Shear strain between [110] and [001] needed for the target mean nearest-neighbour distance of Sr2TiNbO6 (P4/mmm)

Using LDA in VASP, we search for the shear strain between [110] and [001] at which the mean nearest-neighbour distance of Sr2TiNbO6 (P4/mmm) equals 2.095 Å within 0.001 Å. At present, runs can be done only at 0, +2.25, +4.5 and +6.75 %.

We start at +2.25 % and obtain 2.102 Å. This is too high, and one run does not show which way to go, so a second run follows at 0 %. It gives 2.105 Å.

The last two runs, joined by a straight line, point to about +7.5 %. The nearest setting available is +6.75 %, which gives 2.095 Å. The result meets the target of 2.095 Å within tolerance, and the search is complete.